The question is at which thickness of a film with (10-10) faces the ionisation energy of AlAs (wurtzite) reaches 5.661 eV, within 0.005 eV. Calculations with HSE03 in VASP 6.6.1 answer it. Structures were not relaxed in this step. They had been relaxed beforehand with PBE. The set of accessible settings is limited to 3.5, 7, 10.5 and 14 Å.

Run 1: 7 Å. Result: 5.727 eV. This value is too high. One run does not show which way to go. A second run is therefore made at 3.5 Å. It gives 6.004 eV. The result moved away from the target. So the search turns to 10.5 Å, on the other side. It gives 5.672 eV. Moving on in the same direction, the next run is at 14 Å. The result is 5.659 eV. The condition is fulfilled. No further runs are needed.